Which share of Si replaced by Sn gives the wanted lattice parameter b for Si (P6_3/mmc)

The lattice parameter b of Si (P6_3/mmc) should come to 7.6473 Å, within 0.0700 Å. I searched for the share of Si replaced by Sn that does this, using PBEsol in the unnamed code. We can only run it at 0, 12.5, 50, 75 and 100 %.

I started at 12.5 %. That gave 6.7906 Å. The value was too low. With one point I didn't know the direction, so I tried 50 %. That gave 7.3139 Å. Drawing a straight line through the last two points gives about 74 %. The closest I could run was 75 %, which gave 7.6623 Å. This lies within the tolerance of the target. The search took three runs.